The target was a minimum direct gap of 1.95 eV, with a tolerance of 0.10 eV, and the candidates were 15 crystals of space group P-3m1. Each run used PBE+D3 in CP2K and covered a single candidate.

The known mean atomic mass of each candidate is given below.

\begin{tabular}{lr}
\hline
candidate & mean atomic mass (u) \\
\hline
In2SeS & 85 \\
Li2Mg2Pb2O5 & 51 \\
Ca2NF & 28 \\
LuF3 & 58 \\
MgAl2C2 & 20 \\
SrMg2N2 & 33 \\
CaMg2Sb2 & 66 \\
K2Al2Sb2O7 & 38 \\
Ca2HN & 24 \\
CaMg2N2 & 23 \\
Mg2ZnO3 & 27 \\
SrCd2As2 & 92 \\
Sn2Se3S & 84 \\
Li2AuCl3 & 53 \\
Sr2Li2Mg2O5 & 29 \\
\hline
\end{tabular}

The choice was guided by earlier results for crystals of space group P-3m1: among them, a higher mean atomic mass mostly came with a smaller minimum direct gap.

The first candidate was Ca2NF, whose minimum direct gap came out as 1.66 eV. The value lay below the target, so the search moved to a lower mean atomic mass. For Ca2HN, with 24 u, the calculation gave 1.78 eV. The last value fell short of the target, so CaMg2N2, with its lower mean atomic mass of 23 u, was calculated next, giving 1.92 eV. This crystal met the target within the tolerance, and the search ended after three runs.